For AlGaInP3 (Cm), the biaxial strain in the (100) plane is sought at which the density equals 3.66 g/cm³ to within 0.01 g/cm³. The density is calculated with PBE using VASP 6.6.1. The accessible settings are limited to -0.75, 0, +0.75 and +1.5 %, and the answer is therefore confined to these values.

At 0 %, the result was 3.74 g/cm³.

Given that stretching a crystal usually lowers its density, a value that is too high indicates on which side the next setting should lie. Accordingly, +0.75 % was chosen and gave 3.70 g/cm³.

The last two results, joined by a straight line, indicate roughly +1.50 %. At +1.5 %, the closest setting, the result was 3.66 g/cm³.

This result falls within the accepted tolerance around the target of 3.66 g/cm³. No further setting was tested.